We looked for a crystal among 13 crystals of space group R3m whose density is 5.693 g/cm³, within 0.300 g/cm³, calculating one candidate at a time using PBE in VASP 6.6.1.

The candidates are listed below together with their mean atomic mass, which was already available.

```
candidate   mean atomic mass (u)
ZnPtAs2                      103
GdAgS2                        82
CdNiSe2                       82
BaSnS3                        70
Zr2Hf3C2N3                    78
CuGe3Se3S                     69
TiAlCN                        25
AlIn3Sb3As                   101
CrWMoC2                       71
Li4CuAgP2                     33
Al2AsN                        36
MgSnO3                        38
AlSbPN                        48
```

For crystals of space group R3m, previous calculations suggest a simple rule: where the mean atomic mass is higher, the density is mostly higher. The next candidate is picked accordingly.

The search begins with TiAlCN, which gives 4.381 g/cm³. That is too low, so a crystal with a higher mean atomic mass comes next: MgSnO3, with a mean atomic mass of 38 u. It gives 4.569 g/cm³. Since the value is too low, the next candidate should have a higher mean atomic mass. That is AlSbPN, at 48 u, and it yields 4.269 g/cm³. Contrary to the rule of thumb, AlSbPN took the value further from the target. The mean atomic mass is evidently not the only factor, so the search carries on. Since the value is too low, the next candidate should have a higher mean atomic mass. That is CuGe3Se3S, at 69 u, and it yields 5.578 g/cm³. The search is finished: this is the crystal that was sought, found after four runs.